A bulk modulus of 64.89 GPa, within 1.00 GPa, is wanted from one of 12 crystals that contain chlorine. Calculations with PET-OMAD-S+D3(BJ) in UPET test the candidates one after another.

From earlier calculations, the candidates have these volumes per atom:

```
candidate,volume per atom (Å³)
AlClO (Pmmn),14.350
MgCdCl4 (C2/m),22.195
Cs2Sn2Br3Cl3 (P4mm),34.416
MgCl2 (R-3m),20.976
Cs2Pb2Br3Cl3 (Fmmm),36.512
Zn2NCl (R3m),15.679
Mg2ZnCl6 (C2/m),20.580
Cu2BrCl (P-4m2),19.381
YScCl6 (R3),26.007
CaMg2Cl6 (C2/m),22.564
MgCl2 (CdI2 type),20.935
SrCl2 (fluorite),26.496
```

A guide for crystals that contain chlorine: when the volume per atom is larger, the bulk modulus is mostly lower. Earlier results show this.

Cs2Sn2Br3Cl3 is tried first. Its bulk modulus is 24.46 GPa. This lies below the target. We move to a smaller volume per atom and pick Cu2BrCl (19.381 Å³). It gives 65.45 GPa. This crystal fits. No further candidate is needed.